**Finding the pressure that gives Ba2TaBiO6 (P4/mmm) its wanted mean nearest-neighbour distance**

For Ba2TaBiO6 (P4/mmm), we search for the pressure that brings the mean nearest-neighbour distance to 2.254 Å, within 0.002 Å. Each run uses PBE in SIESTA. The available runs use 0, 2.5, 5 and 7.5 GPa, and nothing lies in between.

We start at 0 GPa and obtain 2.277 Å. So far the value is too high. We know that pressure usually brings the atoms closer together. This points to 5 GPa as the next setting, and it yields 2.253 Å. With this value inside the tolerance, no further run is needed. Between the runs, the value would equal 2.254 Å exactly at about 4.79 GPa.